At which biaxial strain in its plane does the band gap of W2SeS3 (single layer) reach 1.842 eV, within 0.030 eV? Calculations with GFN1-xTB in tblite answer this. Runs are possible only at 0, +0.75, +1.5 and +3 %.

Start at 0 %. The result is 2.141 eV. Run one used an end setting and came out too high. That leaves settings on one side only. Next is +0.75 %, which gives 2.016 eV.

The last two runs give a straight line. It reaches the target at about +1.79 %. We run at +1.5 %, the nearest setting, and get 1.840 eV. The result is close enough to 1.842 eV. The search ends after three runs.